Out of 11 crystals that contain lead, one is sought whose band gap equals 1.622 eV within 0.080 eV. The band gap is computed candidate by candidate with HSE06@PBE in GPAW 26.7.0. The crystal structures were relaxed beforehand with rev-vdW-DF2. The mean atomic mass of each candidate needs no new calculation. It is given in the table below.

| candidate | structure | mean atomic mass (u) |
|---|---|---|
| PbHClO | Pnma | 64.9 |
| ZnPbNCl | P3m1 | 80.5 |
| CdPbSe2 | R3m | 119.4 |
| Pb2Bi2Se5 | P-3m1 | 136.4 |
| Ge3PbTe3S | Pm | 105.0 |
| TaPb2SbO6 | Pmm2 | 81.3 |
| MgPb2O3 | P4mm | 81.1 |
| Pb4Se3S | Pmm2 | 137.2 |
| GePbO2 | P4mm | 78.0 |
| BePbSeS | P3m1 | 81.8 |
| PbS | P6_3mc | 119.6 |

In crystals that contain lead, the band gap and the mean atomic mass have mostly varied in opposite directions in earlier results. The search relies on this tendency when choosing candidates.

Pb4Se3S is calculated first. The result is 0.623 eV. Since the result is too low, a candidate with a lower mean atomic mass is chosen. CdPbSe2 has a mean atomic mass of 119.4 u and gives 1.642 eV. This crystal is therefore the one sought, and the search ends.